Finding the share of Sn replaced by Pb at which CsSnI3 (cubic perovskite) reaches a given band gap

Calculations with PBEsol in GPAW 26.7.0 are used to find the share of Sn replaced by Pb that brings the band gap of CsSnI3 (cubic perovskite) to 0.50 eV, within 0.05 eV. Calculations are available only at the following settings: 25, 50, 75 and 100 %.

Starting at 75 %, the value comes out as 0.84 eV. This is too high, and one run does not show which way to go. A second run at 25 % gives 0.35 eV. A straight line through the last two runs reaches the target at about 40 %. The nearest available setting, 50 %, gives 0.58 eV. The target of 0.50 eV falls between the results for 25 % and 50 %, which are neighbours among the available settings. Neither result is within the tolerance, so the search ends without a match. The nearest value, 0.58 eV, comes from 50 %, and linear interpolation places the target at about 41 %.